This search looks for the strain along [11-20] under uniaxial stress that gives Ga7InSe7S (P3m1) a volume per atom of 25.131 Å³ ± 0.020 Å³. The runs are made with PBE+D3(BJ) in GPAW 26.7.0. Results can be obtained at -1, 0, +1 and +2 % only.

A first calculation at 0 % yields 24.872 Å³.

So far the value is too low. It is known that stretching a crystal usually gives it more volume. This points to +2 % as the next setting. The result is 25.130 Å³. The result is close enough to the target. No further runs are needed.